HfN (rock salt) and strain along [001] under uniaxial stress: a step-by-step search for a wanted Drude plasma energy

Suppose we want the Drude plasma energy of HfN (rock salt) to be 9.317 eV, within 0.003 eV. At which strain along [001] under uniaxial stress does this happen? We find out through calculations with PBEsol, run in Quantum ESPRESSO 7.5. Only 0, +1, +2 and +3 % are available as settings for the runs, and any answer must be chosen from among them.

Our first calculation, at +2 %, yields 9.236 eV. So far the result is too low. With only one point we do not know which way the setting should move, so a second run at +1 % follows, giving 9.310 eV. We moved the right way, but the target has not been reached yet. The next run, further on at 0 %, gives 9.318 eV. This is close enough to 9.317 eV to count as a match, so no further runs are needed. In total we made three runs.